To find a transverse speed of sound of 4.4 km/s within 0.1 km/s among 11 crystals of space group P3m1, candidates are calculated one at a time with PET-OMAD-S in UPET 0.3.1. Earlier calculations give the following values of volume per atom for the candidates.

| candidate | volume per atom (Å³) |
|---|---|
| AlGa2Sb2As | 26.7 |
| Si7Ge5 | 21.0 |
| PdPtSbAs | 19.0 |
| ScAl2In3N6 | 13.6 |
| Nb2WCN2 | 10.6 |
| InAg2Au | 18.1 |
| InAgAu2 | 18.2 |
| Al2GaN3 | 10.8 |
| CaMgTe2 | 38.1 |
| Si4Ge3Pb2C3 | 18.2 |
| Ag2ICl | 29.5 |

The choice uses the trend found earlier for crystals of space group P3m1: a larger volume per atom mostly comes with a lower transverse speed of sound.

The search begins with PdPtSbAs, with a transverse speed of sound of 1.3 km/s. A smaller volume per atom should raise the result, so Nb2WCN2 (10.6 Å³) is calculated next, giving 4.4 km/s. This result is within tolerance of the target, so this is the crystal sought.